At what biaxial strain in the (001) plane does the volume per atom of InAuPdPt (Pmm2) equal 17.40 Å³ to within 0.02 Å³? This is determined by PBE calculations in VASP. The set of permitted settings is restricted to -1, -0.5, 0, +0.5 and +1 %.

A first calculation at 0 % returns 17.23 Å³.

It is known that stretching a crystal usually gives it more volume. With the present value too low, the next run uses +1 % and gives 17.40 Å³. The result lies within the tolerance, so the search ends here.